Target: a formation energy of -0.7471 eV/atom ± 0.1000 eV/atom. Candidates: 12 crystals of four elements. Method: PBEsol, the unnamed code, one candidate per run.

Already available for all candidates is the mean atomic mass, tabulated below.

| candidate | structure | mean atomic mass (u) |
|---|---|---|
| Mn2GaCo4Pb | R-3m | 78 |
| Ca2Mg4Te3S3 | C2/m | 55 |
| ZrHf2TiN2 | Amm2 | 87 |
| Y2TaNbO8 | P1 | 48 |
| NiPd2IrGe2 | P4/nmm | 102 |
| Ti2Ta5SiC6 | R3m | 79 |
| Sc4AlBN6 | P3m1 | 25 |
| NaScBi2As2 | Pmm2 | 106 |
| MgCd2NiO4 | P3m1 | 46 |
| TiGeP2O | Cc | 40 |
| LaLuAl2O6 | P-3m1 | 46 |
| TiNiBi2Se6 | R3 | 100 |

For crystals of four elements, previous results show that the formation energy is mostly higher where the mean atomic mass is higher. The next candidate is chosen with this in mind.

The search starts with Sc4AlBN6, which gives -1.3228 eV/atom. This is too low, so a crystal with a higher mean atomic mass is taken next: TiGeP2O, with 40 u. It gives -0.7163 eV/atom. That identifies the crystal in question, and the search stops here.